The question is at which share of Zn replaced by Be the mean nearest-neighbour distance of ZnTe (zinc blende) reaches 2.63 Å, within 0.01 Å. We answer it with PBEsol calculations in the unnamed code. The available runs are at 0, 25, 50, 75 and 100 % only.

Starting from 25 %, we obtain 2.52 Å.
Too low, and with a single point the direction is unclear. A second run at 75 % gives 2.46 Å.
We stepped the wrong way, so we turn around to 0 %. The result is 2.63 Å.
That lands within the tolerance around the target 2.63 Å, and we stop.

Here are all of those runs together, in the order we ran them.

| share replaced (%) | mean nearest-neighbour distance (Å) |
|---|---|
| 25 | 2.52 |
| 75 | 2.46 |
| 0 | 2.63 |